For HfSiO4 (I4_1/amd), the biaxial strain in the (001) plane giving an in-plane stress of −4.4 GPa within 0.4 GPa is sought through r2SCAN-L calculations in VASP 6.6.1. Within this study, simulations are restricted to -1, -0.5, +0.5 and +1 %.

Starting from +1 %, the result is 4.0 GPa.

The value so far is too high. Since more stretching needs more tensile stress, the next run uses −0.5 % and gives −2.2 GPa.

The linear estimate from the last two runs is about −1.03 %. At −1 %, nearest to it, the result is −4.4 GPa.

This lies within the tolerance of the target, so the search ends after three runs.